Screening crystals that contain zinc for a chosen effective hole mass

We have 13 crystals that contain zinc, and we want the one whose effective hole mass comes to 0.73 mₑ, give or take 0.02 mₑ. Each candidate gets its own WC calculation in FLEUR. One thing to keep in mind is that the structures were relaxed with PBE before these calculations were done. We start from what earlier calculations tell us about the minimum direct gap of each candidate:

\begin{tabular}{lrr}
\hline
candidate & structure & minimum direct gap (eV) \\
\hline
Zn4HgS5 & R3m & 0.7 \\
ZnSiN2 & R-3m & 2.7 \\
ZnBeTeSe & P3m1 & 1.2 \\
MgZnO2 & R-3m & 2.7 \\
Zn4CdS5 & R3m & 1.4 \\
ZnO & rock salt & 1.9 \\
ZnPbTeSe & R3m & 0.8 \\
Zn2SeS & P-4m2 & 1.3 \\
ZnSiN2 & P3m1 & 0.6 \\
ZnPbTeSe & P3m1 & 0.9 \\
ZnCdTe2 & P3m1 & 0.5 \\
ZnGeN2 & R-3m & 0.9 \\
Zn5Se3S2 & I-4m2 & 1.2 \\
\hline
\end{tabular}

Among crystals that contain zinc, earlier results show that a larger minimum direct gap mostly comes with a larger effective hole mass. This guides which candidate we try next.

The first candidate is Zn4HgS5, which gives 0.42 mₑ. With the value below the target, Zn4CdS5 is tried next for its larger minimum direct gap of 1.4 eV. The result is 0.49 mₑ. This is below the target. The next crystal is ZnO, whose minimum direct gap of 1.9 eV is larger. It gives 0.73 mₑ. That matches the target of 0.73 mₑ, and we can stop after three runs.